# Sn3Se2S4 (P-3m1): the biaxial strain in the (0001) plane that gives a chosen mean nearest-neighbour distance

This search looks for the biaxial strain in the (0001) plane that gives Sn3Se2S4 (P-3m1) a mean nearest-neighbour distance of 2.619 Å, within 0.002 Å. All runs use MACE-MPA-0+D3(BJ) in MACE. Calculations can be done for -1.5, -0.75, 0, +0.75 and +1.5 % and for no other settings.

The first run is at 0 %. It gives 2.611 Å.

Stretching a crystal usually moves its atoms apart. The value so far is too low. So +0.75 % is tried next. It gives 2.619 Å.

This is within the tolerance. The search ends here.